**Crystals that contain gallium screened by band gap**

The task: among 12 crystals that contain gallium, find one whose band gap is 1.13 eV, within 0.07 eV. We run r2SCAN in GPAW 26.7.0 for one crystal at a time. Before these calculations, the structures had been relaxed with r2SCAN+D3(BJ).

The table below gives the known mean atomic mass of each candidate.

| candidate | mean atomic mass (u) |
|---|---|
| GaIn3Te2SeS (P3m1) | 97.6 |
| Ga8Te3Se3S2 (Pm) | 77.6 |
| Ga4Se3S (Cm) | 68.5 |
| Al5Ga3Te3Se3S2 (Pm) | 64.2 |
| Ga2SeS (P3m1) | 62.6 |
| GaS (R-3m) | 50.9 |
| NbGaTe2Se2 (P-6m2) | 96.0 |
| GaSbTeSe2 (P3m1) | 95.4 |
| Ga2In2Se3S (Cm) | 79.8 |
| Al7GaTe3Se3S2 (Pm) | 58.9 |
| Ga3In5Se8 (P3m1) | 88.4 |
| GaBiTeSe2 (P3m1) | 112.8 |

Earlier results for crystals that contain gallium show that those with a higher mean atomic mass mostly have a smaller band gap. We use this to guide the choice.

Our first calculation is for NbGaTe2Se2. It gives 0.00 eV. The result is too low. We move to a lower mean atomic mass and take Al5Ga3Te3Se3S2 (64.2 u). It gives 1.31 eV. Draw a straight line through the last two results. It reaches the target near a mean atomic mass of 68.6 u. The closest remaining candidate is Ga4Se3S (68.5 u), and it gives 1.56 eV. This is further from the target than before, even though Ga4Se3S was chosen by the rule of thumb. Clearly the mean atomic mass is not the only thing that matters. We keep going. We are above the target. So we look for a higher mean atomic mass. Ga2In2Se3S, at 79.8 u, gives 1.09 eV. That is close enough to 1.13 eV. This crystal is the one we wanted.